Which of 12 crystals that contain tin has a band gap of 4.737 eV, within 0.100 eV? The band gap is calculated for one candidate at a time. The calculations use HSE06 in VASP. The structures came from an earlier relaxation. That relaxation used PBEsol.

Each candidate comes with a known mean atomic mass. The values are listed here.

| candidate | structure | mean atomic mass (u) |
|---|---|---|
| SnTe2 | Fd-3m | 124.64 |
| SnPb4S5 | I4/mmm | 110.78 |
| ZrSnO4 | Pc | 45.66 |
| Hg6Sn2TeSe7 | Pm | 132.58 |
| Ca6GeSnO2 | P4/mmm | 46.38 |
| Ge2SnTe2Se | Cm | 99.69 |
| ZrSnS4 | Pc | 56.36 |
| AuSnBi | P3m1 | 174.89 |
| Sn2SbCl | P-6m2 | 98.66 |
| SiSnS4 | C2 | 45.84 |
| Sr4Ca4GeSn3 | Pm | 78.30 |
| PtSn4 | Ccce | 133.98 |

Earlier results cover crystals that contain tin. In them, the band gap is mostly smaller where the mean atomic mass is higher. This helps decide which candidate to try. The search begins with Ge2SnTe2Se. The band gap is 0.446 eV. Too low. The next candidate needs a lower mean atomic mass. That is ZrSnO4, at 45.66 u. Its result is 4.761 eV. The value lies within the tolerance. The crystal we wanted has been found.